**CsSrCl3 (Cmcm): the biaxial strain in the (100) plane at which a target volume per atom is reached**

The question is at which biaxial strain in the (100) plane the volume per atom of CsSrCl3 (Cmcm) reaches 32.92 Å³, within 0.07 Å³. It is answered by PBEsol calculations in GPAW. The runs are restricted to -0.75, 0, +0.75 and +1.5 %.

At 0 %, a value of 33.05 Å³ is found in the first run. It is known that stretching a crystal usually gives it more volume. With the current value too high, the search was therefore moved to -0.75 %, which gave 32.71 Å³. No available setting gives a result within the tolerance. The target of 32.92 Å³ lies between the results for the neighbouring settings -0.75 % and 0 %, but neither result is close enough. The closest is 0 %, with 33.05 Å³. A straight line between the two results reaches 32.92 Å³ at about -0.29 %.